### Finding a crystal with a chosen maximum zone-centre phonon frequency without LO shift among crystals of space group P3m1

The task is to find, among 10 crystals of space group P3m1, a crystal with a maximum zone-centre phonon frequency without LO shift of 414.3 cm⁻¹, to within 20.0 cm⁻¹. Each candidate is calculated separately with PBE in ABINIT 10.8.3.

Earlier calculations give the bulk modulus of each candidate. The table below lists these values.

| candidate | bulk modulus (GPa) |
|---|---|
| MgZn2SeS2 | 59.8 |
| AlGaInP3 | 71.8 |
| Al3P2N | 97.1 |
| Al2PN | 111.1 |
| YScInN3 | 168.3 |
| AlGaSbAs | 54.8 |
| MgSnN2 | 113.7 |
| AlGaSbP | 60.4 |
| MgGeN2 | 127.8 |
| ScAl2InN4 | 154.6 |

Among crystals of space group P3m1, a higher bulk modulus has mostly gone with a higher maximum zone-centre phonon frequency without LO shift in earlier results. This helps us decide which candidate to try. The search opens with YScInN3, whose maximum zone-centre phonon frequency without LO shift turns out to be 573.2 cm⁻¹. We are above the target, so the next crystal should have a lower bulk modulus. MgGeN2 fits, with 127.8 GPa, and gives 802.9 cm⁻¹. For MgGeN2 the value went the wrong way, although the rule of thumb said otherwise. The bulk modulus alone does not decide the outcome, and we continue. We are above the target, so the next crystal should have a lower bulk modulus. AlGaSbAs fits, with 54.8 GPa, and gives 311.3 cm⁻¹. A straight line through the last two results puts the target at a bulk modulus of about 70.1 GPa. Of the crystals left, AlGaInP3 comes nearest, with 71.8 GPa. It gives 421.9 cm⁻¹. This is within the tolerance of the target, so this crystal is the one we were looking for.